Which strain along [001] under uniaxial stress gives Li3PSe2S2 (Fmm2) a volume per atom of 21.30 Å³, within 0.03 Å³? We address this with PBE calculations in ABINIT 10.8.3. Calculations are available only at -4.5, -3, -1.5 and 0 %.

We start at 0 %. This gives 21.89 Å³. The result to date is too high. The next step follows from the fact that stretching a crystal usually gives it more volume. Setting -1.5 % gives 21.69 Å³. A linear estimate places the target near -4.4 %. The closest available setting is -4.5 %. The run gives 21.30 Å³. This is within the tolerance, so no further run is needed.

A complete list of runs, in order of execution, follows.

| strain (%) | volume per atom (Å³) |
|---|---|
| 0 | 21.89 |
| -1.5 | 21.69 |
| -4.5 | 21.30 |